Among 10 crystals of four elements, the aim is a bulk modulus of 65.76 GPa (tolerance 6.00 GPa). Candidates are calculated one by one using PET-OMAD-S in UPET.

Previous calculations provide the following values of volume per atom for the candidates:

| candidate | volume per atom (Å³) |
|---|---|
| Ga3BiSbP (P3m1) | 26.5 |
| HfTaVC3 (P3m1) | 10.6 |
| BiSb3Te4S2 (Cm) | 29.5 |
| LaAuBiSb (Pmm2) | 26.1 |
| Rb2NbVO6 (Fm-3m) | 12.1 |
| Al5As2P2N (R3m) | 19.2 |
| CsSnI2Cl (P4/mmm) | 41.4 |
| AlGaIn3Sb5 (Cm) | 32.1 |
| HfTiTa2Si8 (Pm) | 14.7 |
| Ge3TeSeS (Cm) | 22.7 |

Among crystals of four elements, previous calculations indicate that those with a larger volume per atom tend to have a lower bulk modulus. The search uses this trend.

Starting with HfTaVC3, we obtain a bulk modulus of 275.52 GPa. This is too high, so a crystal with a larger volume per atom follows: AlGaIn3Sb5, with 32.1 Å³. It gives 45.65 GPa. A straight line through the last two results puts the target at a volume per atom of about 30.2 Å³. Of the remaining candidates, BiSb3Te4S2 comes nearest (29.5 Å³) and gives 26.19 GPa. BiSb3Te4S2 departs from the rule of thumb, as its result lies further from the target. Factors beyond volume per atom play a role. Since the value lies below the target, we choose LaAuBiSb, a crystal with a smaller volume per atom (26.1 Å³). It returns 66.62 GPa. With the target of 65.76 GPa met, this crystal is the one sought, found after four runs.